For Sr2HfSnO6 (P4/mmm), the pressure that brings the minimum direct gap to 3.22 eV within 0.02 eV was sought through calculations with PBEsol in GPAW 26.7.0. The settings available for the runs are limited to 0, 2, 4 and 6 GPa.

At 4 GPa, the first calculation yielded 3.33 eV. The result exceeds the target. Since one run cannot indicate the direction, a further run was made at 6 GPa, which yielded 3.44 eV. A linear estimate from the last two runs places the target near 2.0 GPa. The run was made at 2 GPa, the closest setting available, and gave 3.21 eV. This meets the target of 3.22 eV: at 2 GPa, 3.21 eV is obtained. The search required three runs.